The question here is at which share of Ge replaced by Sn the density of GeO2 (rutile) reaches 6.541 g/cm³, within 0.030 g/cm³. We answer it with optB88-vdW calculations in VASP. We were able to run the calculations at 0, 25, 50, 75 and 100 %, and at no other settings.

We begin at 100 %, which yields 6.681 g/cm³. Since the value from the first run is too high and that run already used the end of the range, every remaining candidate lies on one side. The next candidate, 50 %, gives 6.374 g/cm³.

From a straight line through the latest two values, the target falls at roughly 77 %. Running the nearest setting, 75 %, gives 6.543 g/cm³. This is within the tolerance, and the search ends with three runs in total.